This section looks for the biaxial strain in the (10-10) plane that gives Ta4Ru2C3N3 (P-62m) a strain normal to the plane of −1.58 %, allowing a tolerance of 0.20 %. The calculations were carried out with PBE in CP2K 2026.2. For this part of the report, the only settings that could be modelled were -3, -1.5, +1.5 and +3 %.

The search began with a run at −3 %, giving 2.16 %. It is known that a crystal that is stretched in a plane usually gets thinner across it. As the result up to this point was too high, this pointed towards +1.5 %, which gave −0.90 %. A linear estimate from the last two runs puts the target at roughly +2.5 %, so the next run was at +3 %, the closest setting available. It gives −1.71 %. The result is within the tolerance of the target, so the search finished after three runs.